To see where the mean nearest-neighbour distance of ZnSnO2 (Pm) comes to 2.041 Å within 0.002 Å, I varied the pressure and calculated each case with r2SCAN+D3(BJ) in VASP. Of all the settings, only 0, 4, 8, 12 and 16 GPa are open to me for runs.

My first run, at 0 GPa, gave 2.055 Å. The last result was too high, and since pressure usually brings the atoms closer together, 4 GPa was the sensible next setting. That run gave 2.045 Å. That moved toward the target, though not enough. I continued to 8 GPa and got 2.035 Å. I ended without a setting that works. 4 GPa and 8 GPa are adjacent settings whose results bracket 2.041 Å, yet both miss the tolerance. 4 GPa comes closest at 2.045 Å, and interpolating linearly puts the target near 5.6 GPa.

I have put all of these runs in a table below, in the order they were done.

```
pressure (GPa)  mean nearest-neighbour distance (Å)
0                                             2.055
4                                             2.045
8                                             2.035
```